The runs below search for the biaxial strain in the (001) plane that gives ZrHfO4 (P-4m2) a band gap of 4.372 eV, allowing 0.020 eV either way. They were done with PBEsol in CP2K. The data set contains runs for -2, -1, 0, +1 and +2 %, and for no other settings.

The first setting tried is 0 %, and the result is 4.311 eV. Too low so far. A second point is needed to find the direction, and the run at -1 % gives 4.366 eV. This is within the tolerance, and the search ends after two runs.